For La2InNi2 (P4/mbm), the thickness of a film with (100) faces required for a mean nearest-neighbour distance of 2.693 Å within 0.005 Å is located by successive r2SCAN runs in the unnamed plane-wave code. Calculations are available only at the following settings: 3.8, 7.5, 11.3 and 15 Å.

The first setting, 3.8 Å, yields 2.515 Å.

An extreme setting was tried first. Its result was too low, which leaves only the settings on one side of it. Of these, 7.5 Å is run next and gives 2.584 Å.

Since the previous step was too small, the next setting is 11.3 Å, with 2.684 Å.

The step went the right way but fell short. A run further on, at 15 Å, yields 2.696 Å.

This agrees with the target within the tolerance. The search ends after four runs.